Screening crystals of four elements for one particular longitudinal speed of sound

Which of 11 crystals of four elements has a longitudinal speed of sound of 6.338 km/s, within 0.200 km/s? The longitudinal speed of sound is calculated with PBE in the unnamed plane-wave code, one candidate at a time.

Previous work has computed the volume per atom for each candidate. The table collects these values.

\begin{tabular}{lr}
\hline
candidate & volume per atom (Å³) \\
\hline
Ti4Co4Sb3As (P-43m) & 16.482 \\
In8TeSeS6 (Cm) & 27.894 \\
Sr4In2PN (Amm2) & 30.511 \\
AlIn2Sb2P (P3m1) & 30.893 \\
Y2SiGeO7 (Cm) & 13.899 \\
Li2TiCoO4 (C2/m) & 9.172 \\
Ca2YInTe5 (P2\_1) & 32.869 \\
HfNbCrN3 (P3m1) & 10.607 \\
Nb2CrWN2 (P4mm) & 11.906 \\
LuAl2GaO6 (R3) & 10.249 \\
Ga2InCuO4 (P-6m2) & 12.291 \\
\hline
\end{tabular}

The choice of candidates draws on a trend seen in crystals of four elements. There, a larger volume per atom mostly goes with a lower longitudinal speed of sound. We start with Sr4In2PN. The calculation gives 3.311 km/s. That is too low, so the next candidate should have a smaller volume per atom. The choice is Y2SiGeO7, whose volume per atom is 13.899 Å³. It gives 6.827 km/s. A straight line through the last two results puts the target at a volume per atom of about 16.209 Å³. Of the candidates left, Ti4Co4Sb3As comes nearest, at 16.482 Å³. It gives 5.856 km/s. The search ends here without a match. Judging by the results so far and the rule that guided the search, the wanted crystal should have a volume per atom between 13.899 Å³ and 16.482 Å³. None of the untried candidates falls in that range. The closest result came from Ti4Co4Sb3As, with 5.856 km/s.